### The pressure at which Ca5Se4O (I4/mmm) reaches a target mean nearest-neighbour distance

Calculations with PBEsol in VASP locate the pressure at which the mean nearest-neighbour distance of Ca5Se4O (I4/mmm) comes to 2.6527 Å, accepting a deviation of 0.0040 Å. We compute this quantity only at 0, 2, 4 and 8 GPa.

A first calculation at 0 GPa gives 2.6762 Å. So far the value is too high. The known trend that pressure usually brings the atoms closer together points toward 4 GPa, and the run there produces 2.6367 Å. A linear estimate from the last two runs puts the target near 2.4 GPa, so we run at 2 GPa, the closest available setting, and obtain 2.6555 Å. This result lies within the tolerance, and the search ends.